Screening crystals of space group P3m1 by bulk modulus

Here the search runs over 14 crystals of space group P3m1. The aim is a bulk modulus of 64.40 GPa, within 3.00 GPa, and each candidate is calculated separately with MACE-MPA-0+D3(BJ) in MACE.

Previous calculations provide the volume per atom for all candidates. They are shown in the table that follows.

\begin{tabular}{lr}
\hline
candidate & volume per atom (Å³) \\
\hline
BiSb5Se6 & 27.2 \\
Sn5SeS9 & 22.6 \\
MgZnCd2Se4 & 26.6 \\
LaInTe3 & 36.9 \\
MgZnCd2S4 & 23.1 \\
Al4Se3S & 23.7 \\
ZrHf2Se5S & 23.8 \\
Ga5InAs6 & 23.9 \\
MgZnCd2O4 & 14.2 \\
WMoSeS3 & 18.4 \\
GaAlAs2 & 22.9 \\
MgZnCdO3 & 13.4 \\
LaYS3 & 24.5 \\
ScGaIn2As4 & 27.3 \\
\hline
\end{tabular}

For crystals of space group P3m1, previous results indicate that the volume per atom and the bulk modulus tend to move in opposite directions, those with a larger volume per atom mostly having a lower bulk modulus. We use this to pick candidates.

The first candidate is MgZnCd2Se4, whose bulk modulus comes out as 48.23 GPa. This is too low, so the next candidate should have a smaller volume per atom: GaAlAs2, with a volume per atom of 22.9 Å³. It gives 82.37 GPa. A linear estimate from the last two results places the target near a volume per atom of 24.8 Å³. The closest candidate left is LaYS3, with 24.5 Å³. It yields 67.36 GPa. This crystal is therefore the one we were looking for.